At which biaxial strain in the (001) plane does the volume per atom of Zr5HfC3N3 (Cm) reach 11.82 Å³, within 0.03 Å³? Calculations with PBEsol in VASP answer this. At settings other than -3.6, -2.4, -1.2 and 0 %, no runs can be done.

The search begins at 0 %, with a result of 12.20 Å³. Next is -1.2 %, chosen because stretching a crystal usually gives it more volume and the value so far is too high. It gives 12.01 Å³.

A straight line through the last two runs reaches the target at about -2.4 %. The nearest available setting, -2.4 %, gives 11.81 Å³. This falls within the tolerance, so the search for 11.82 Å³ ends with three runs.